We look for the share of As replaced by P that brings the lattice parameter a of NbAsO4 (Pna2_1) to 5.421 Å within 0.002 Å, using PBEsol in VASP. Runs are possible at 0, 25, 50, 75 and 100 %, and at no other setting.

We begin with 50 %. The result is 5.409 Å. The result lies below the target. To find the direction, we run at 0 %, which yields 5.434 Å. A linear estimate puts the target at about 26 %. The closest available setting is 25 %, which yields 5.421 Å. We accept this result, since it falls within the tolerance around the target 5.421 Å. The search ends after three runs.